Goal: find the biaxial strain in the (0001) plane at which the in-plane stress of WMoN2 (P6_3/mmc) equals 5.7 GPa to within 1.0 GPa. Method: PBEsol calculations in VASP 6.6.1. The available settings are -1.6, -0.8, +0.8 and +1.6 %. Values between them cannot be run.

We start at -0.8 %. The result is -6.4 GPa. At this point the result is too low. It is known that more stretching needs more tensile stress. Applying this, the next setting is +1.6 %, and the run gives 11.4 GPa. The linear estimate from the last two runs is about +0.83 %. At +0.8 %, the nearest available setting, the result is 5.9 GPa. This lies within the tolerance around the target, and the search is complete after three runs.